Calculations with r2SCAN in GPAW tell us at which thickness of a film with (110) faces the band gap of SrS (rock salt) equals 3.18 eV within 0.03 eV. Only the settings 4.2, 8.5, 12.7 and 16.9 Å are available for a run, and the search stays within them.

Starting at 16.9 Å, we find 2.51 eV.

The search starts at the end of the available range, but the value there is too low. As a result, every remaining candidate lies on one side, and 8.5 Å comes next. It yields 2.74 eV.

The value moves toward the target without reaching it. A run further on, at 4.2 Å, returns 3.17 eV.

The search ends here, since the result matches 3.18 eV within the tolerance.